### What pressure gives CaMg2Bi2 (P-3m1) the density we are after

Our target is a density of 6.253 g/cm³ for CaMg2Bi2 (P-3m1), within 0.030 g/cm³, and the setting to vary is the pressure. Each run is a PET-OMAD-S calculation in UPET. The choice is limited, as the calculations can be carried out only at 0, 1, 2 and 4 GPa.

The opening run is made at 0 GPa and returns 5.714 g/cm³. Because pressure raises the density, a value that is too low points towards 2 GPa. Running that setting yields 6.005 g/cm³. Drawing a straight line through the two most recent results puts the target near 3.7 GPa. We run at 4 GPa, the closest setting on offer, and get 6.260 g/cm³. That lies within the tolerance, and no further runs are needed.